# The density of Ni3Ge (Cu3Au type) as a function of strain along [111] under uniaxial stress

For Ni3Ge (Cu3Au type), we want the strain along [111] under uniaxial stress at which its density equals 9.231 g/cm³ within 0.005 g/cm³. Runs with r2SCAN-L in VASP settle this. The settings available for the runs were -0.8, 0, +0.8 and +1.6 %, and no others.

We start at +1.6 %, which gives 9.125 g/cm³. The value so far is too low. Since stretching a crystal usually lowers its density, the next setting should lie on the side that corrects this, so we try +0.8 %, which gives 9.160 g/cm³.

A straight line through the last two runs reaches the target at about -0.82 %. The nearest available setting is -0.8 %, which gives 9.228 g/cm³. With this result inside the tolerance, we can stop the search.